The aim was to find the biaxial strain in the (001) plane at which the density of Si2GeSn (Pmm2) reached 4.10 g/cm³, within 0.01 g/cm³. This was done with rev-vdW-DF2 calculations in CP2K 2026.2. Runs were possible at 0, +0.75, +1.5 and +2.25 % and at no intermediate or further settings.

The first run, at 0 %, gave 4.14 g/cm³. Because stretching a crystal usually lowers its density, and the value obtained so far was too high, the appropriate next setting was +0.75 %. It gave 4.10 g/cm³. This was within the tolerance, and the search ended there.